### Selection among crystals of three elements of a crystal with a prescribed minimum direct gap

The aim is to identify, among 12 crystals of three elements, one with a minimum direct gap of 0.95 eV within 0.10 eV. The candidates are calculated one after the other with PBEsol in CP2K. From earlier calculations, the mean nearest-neighbour distance is known for each of the candidates. The table below gives these values.

<table>
<tr><th>candidate</th><th>structure</th><th>mean nearest-neighbour distance (Å)</th></tr>
<tr><td>AlInS3</td><td>P6_3/mmc</td><td>2.42</td></tr>
<tr><td>HfSnO4</td><td>P-42_1m</td><td>2.07</td></tr>
<tr><td>CaZn2O3</td><td>P3m1</td><td>2.01</td></tr>
<tr><td>YTaO4</td><td>C2/c</td><td>1.96</td></tr>
<tr><td>TiSi2O6</td><td>C222</td><td>1.64</td></tr>
<tr><td>Si2GeN4</td><td>P2_1/m</td><td>1.76</td></tr>
<tr><td>Mg7ZnS8</td><td>Cmmm</td><td>2.58</td></tr>
<tr><td>TaAlO4</td><td>Cmc2_1</td><td>1.84</td></tr>
<tr><td>VFeP</td><td>half-Heusler</td><td>2.29</td></tr>
<tr><td>Sc2ZnO4</td><td>spinel</td><td>2.05</td></tr>
<tr><td>Zn4SeS3</td><td>Pm</td><td>2.34</td></tr>
<tr><td>Rb2PdCl6</td><td>Fm-3m</td><td>2.59</td></tr>
</table>

The selection makes use of the observation, from earlier results for crystals of three elements, that a larger mean nearest-neighbour distance is mostly accompanied by a smaller minimum direct gap.

The first candidate is Si2GeN4, for which a minimum direct gap of 3.78 eV is obtained. To lower the result, a crystal with a larger mean nearest-neighbour distance is required, and AlInS3, with 2.42 Å, is selected. It gives 1.01 eV. Since this value lies within the tolerance, the crystal is identified as the one that was sought, two runs having been made in all.